We want to find the pressure at which BaSnSO2 (P4/mmm) has a volume per atom of 17.149 Å³, give or take 0.070 Å³. To find it, we run PBE+D3 calculations in CP2K. The available settings are limited to 0, 2, 4 and 8 GPa.

The first run, at 4 GPa, gives 17.794 Å³.

Our current value is too high, and pressure lowers the volume per atom. The search therefore moves to 8 GPa, which gives 17.157 Å³.

The result is close enough to the target, so we are done after two runs.